Among 14 point defects in crystals that contain tin, we look for a crystal whose defect formation energy equals 1.68 eV within 0.09 eV. Each candidate is calculated in turn with PET-MAD-S 1.6 in UPET 0.3.1.

We collect the maximum shift of a host atom of the candidates, taken from earlier calculations, in the following table.

| candidate | crystal structure | defect | max. shift of a host atom (Å) |
|---|---|---|---|
| Si5GeSn2 | P-42m | Si vacancy (next to 1 Ge, 1 Si and 2 Sn), cell of 31 atoms | 0.47 |
| SnSb2Te4 | – | Sn vacancy, sheet, cell of 27 atoms | 0.39 |
| SiSn | P3m1 | Si-on-Sn antisite (next to 4 Sn), cell of 24 atoms | 0.22 |
| GeSn | zinc blende | Sn-on-Ge antisite, cell of 32 atoms | 0.13 |
| Zr6AlSn | Pm-3 | Zr vacancy, cell of 31 atoms | 0.30 |
| Ge3SnTe2Se2 | Pm | Te-on-Se antisite (3-fold site), cell of 32 atoms | 0.33 |
| Ge3Sn | R3m | H interstitial, cell of 29 atoms | 0.44 |
| ZrSnSe2S2 | Cc | Se vacancy (next to 2 Sn and 1 Zr), cell of 23 atoms | 0.41 |
| Sn3Te2Se | P-3m1 | Te interstitial, cell of 25 atoms | 0.73 |
| Si2GeSnC2 | P3m1 | Sn interstitial, cell of 25 atoms | 2.17 |
| Ge5Sn3 | R3m | Ge vacancy (site 4 of 5), cell of 31 atoms | 1.89 |
| CdSnTe2 | R-3m | Cd vacancy, cell of 27 atoms | 0.14 |
| SiGe2Sn | P-4m2 | Sn vacancy, cell of 31 atoms | 0.56 |
| SnPb5Se2S4 | Cmmm | Se vacancy (site 1 of 2), cell of 23 atoms | 0.24 |

The choice follows a trend from earlier results for point defects in crystals that contain tin: those with a larger maximum shift of a host atom mostly show a higher defect formation energy.

A first calculation for the H interstitial in Ge3Sn gives 0.88 eV. This is too low, so we turn to a crystal with a larger maximum shift of a host atom: the Te interstitial in Sn3Te2Se, with 0.73 Å, gives 2.25 eV. A linear estimate from the last two points suggests a maximum shift of a host atom near 0.61 Å. The closest remaining candidate is the Sn vacancy in SiGe2Sn, at 0.56 Å, giving 2.16 eV. The value exceeds the target, and we choose the Si vacancy in Si5GeSn2, whose maximum shift of a host atom is smaller at 0.47 Å. It gives 2.09 eV. Search terminated without result. From the results so far and the search rule, the sought crystal should have a maximum shift of a host atom between 0.44 Å and 0.47 Å. None of the untried candidates falls in this interval. Closest value obtained: 2.09 eV, for the Si vacancy in Si5GeSn2.